# Search for the pressure that gives BaSe (rock salt) a target density

At which pressure does BaSe (rock salt) have a density of 5.771 g/cm³? A deviation of up to 0.040 g/cm³ is accepted. The search uses rev-vdW-DF2 calculations run in VASP 6.6.1. Calculations can be performed at 0, 2, 4 and 8 GPa and at no other setting.

A first run at 0 GPa gives 5.000 g/cm³. Status: the value is too low. Known relation: pressure raises the density. Next setting: 4 GPa. Result: 5.442 g/cm³.

A straight line through the last two runs reaches the target at about 7.0 GPa. The nearest available setting is 8 GPa. It gives 5.794 g/cm³. This matches the target of 5.771 g/cm³ closely enough. The search ends.